Finding the biaxial strain in the (001) plane that gives WN (I4/mmm) the wanted volume per atom

Using VASP 6.6.1 with PBE, I looked for the biaxial strain in the (001) plane at which the volume per atom of WN (I4/mmm) came to 12.39 Å³, allowing a deviation of 0.01 Å³. Only the settings -1.2, 0, +1.2 and +2.4 % were available for runs, so I could not check anything in between.

At 0 %, the first result was 12.30 Å³. With the result too low, I used the fact that stretching a crystal usually gives it more volume to pick the side of the next step. +2.4 % gave 12.47 Å³. From a linear estimate based on the last two runs, the target lay at about +1.3 %. I used +1.2 %, the nearest setting available, and got 12.39 Å³. That matched the target of 12.39 Å³ within the tolerance, so I stopped.